### Selection by bulk modulus within crystals that contain niobium

The aim of this search is to find which of 10 crystals that contain niobium has a bulk modulus of 263.1 GPa, within 5.0 GPa. The bulk modulus is calculated for one candidate at a time with PET-OMat-S in UPET. The table below records the formation energy of the candidates, taken from earlier calculations.

\begin{tabular}{lr}
\hline
candidate & formation energy (eV/atom) \\
\hline
TiNb3Co8 (P-4m2) & -0.20 \\
NbAlBi (Cc) & 0.07 \\
NbV2Ga (Ama2) & -0.14 \\
Hf4NbCrN6 (P-3m1) & -1.45 \\
TaNbC2 (Cm) & -0.59 \\
TaNb3PN3 (Pm) & -0.90 \\
Ta8Nb2C5 (C2/m) & -0.61 \\
Zr2Nb2CrC5 (R-3m) & -0.52 \\
TaNb4C5 (Amm2) & -0.15 \\
TaNbGaCo3 (P-6m2) & -0.28 \\
\hline
\end{tabular}

Among crystals that contain niobium, earlier results indicate that a higher formation energy mostly goes with a lower bulk modulus. The selection of candidates is guided accordingly. The first candidate is NbV2Ga, whose bulk modulus comes out as 152.1 GPa. The result lies below the target. Accordingly, Ta8Nb2C5 was selected, whose formation energy of -0.61 eV/atom is lower. Its calculation yielded 227.9 GPa. The last two results, taken on a straight line, point to a formation energy of approximately -0.83 eV/atom. This is best matched among the remaining crystals by TaNb3PN3, with -0.90 eV/atom. The result was 264.4 GPa. This identifies the crystal sought, and no further candidates need to be examined.